Locating the shear strain between [100] and [010] that gives W4Si7Ge (Pm) a chosen mean nearest-neighbour distance

Target: a mean nearest-neighbour distance of 2.6072 Å for W4Si7Ge (Pm), within 0.0006 Å. The setting varied is shear strain between [100] and [010], and each run uses PBE in VASP. Calculations are restricted to 0, +1.8, +3.6 and +5.4 %, with no values in between.

First run: 2.6085 Å at 0 %. The search began at one end of the range, where the value came out too high. Moving to the only side left, +1.8 % gives 2.6071 Å.

That is close enough to 2.6072 Å, and the search finishes here. Between the runs, exactly 2.6072 Å corresponds to about +1.67 % by interpolation.